## Selecting from crystals of the CsCl type that contain palladium by density of states near the Fermi level

In this example we search 9 crystals of the CsCl type that contain palladium for a density of states near the Fermi level of 0.42 states/eV per atom, allowing 0.03 states/eV per atom, and we calculate the density of states near the Fermi level of one candidate at a time with SCAN in VASP. As a guide, the following table gives the known mean atomic mass of each candidate.

| candidate | mean atomic mass (u) |
|---|---|
| TiPd | 77.1 |
| HfPd | 142.5 |
| CaPd | 73.2 |
| MgPd | 65.4 |
| AlPd | 66.7 |
| TaPd | 143.7 |
| CuPd | 85.0 |
| MnPd | 80.7 |
| ZrPd | 98.8 |

Since earlier results for crystals of the CsCl type that contain palladium mostly pair a higher mean atomic mass with a higher density of states near the Fermi level, we can use the mean atomic mass to steer the search among these candidates.

Our first choice is CuPd, for which we obtain 0.90 states/eV per atom. As the last result is too high, we pick MgPd, whose mean atomic mass of 65.4 u is lower, and find 0.43 states/eV per atom. This crystal thus meets the target of 0.42 states/eV per atom within the tolerance, and the search is complete after two runs.